Matching a required maximum zone-centre phonon frequency without LO shift within crystals of space group I4/mmm

Which of 10 crystals of space group I4/mmm has a maximum zone-centre phonon frequency without LO shift of 413 cm⁻¹, within 9 cm⁻¹? The maximum zone-centre phonon frequency without LO shift is calculated with optB88-vdW in SIESTA 5.4.2, one candidate at a time.

In the following table, the mean nearest-neighbour distance known from earlier calculations is shown for each candidate.

```
candidate	mean nearest-neighbour distance (Å)
NbSi2	2.7215
K2MgI4	3.0257
MoSi2	2.6181
CsO2	1.8939
TaSi2	2.7150
Co2NiSi6	2.3335
VSi2	2.5774
BaMo2As2	2.7729
SrSi2	2.5237
MnAu2	2.7734
```

For crystals of space group I4/mmm, a lower maximum zone-centre phonon frequency without LO shift has mostly been found together with a larger mean nearest-neighbour distance in earlier results, and candidates are chosen on this basis.

1. For NbSi2, the first candidate, a maximum zone-centre phonon frequency without LO shift of 314 cm⁻¹ is calculated.
2. Too low a value calls for a smaller mean nearest-neighbour distance, and MoSi2, with 2.6181 Å, is calculated next, yielding 413 cm⁻¹.

This is the crystal that was sought, and the search ends after two runs.